### Strain along [0001] under uniaxial stress needed for a chosen mean nearest-neighbour distance in WSiC2 (P6_3mc)

At which strain along [0001] under uniaxial stress does the mean nearest-neighbour distance of WSiC2 (P6_3mc) reach 1.9249 Å, within 0.0009 Å? Calculations with PBE in VASP 6.6.1 are used to find out. The available settings are limited to -4.5, -3, -1.5 and 0 %.

Run one is at 0 % and comes out at 1.9431 Å. -3 % comes next, because the value is too high and stretching a crystal usually moves its atoms apart. This run gives 1.9300 Å.

By a linear estimate from the last two points, the target sits at about -4.2 %. The run at -4.5 %, the closest available, gives 1.9249 Å. With 1.9249 Å at -4.5 %, the target of 1.9249 Å is met, after three runs.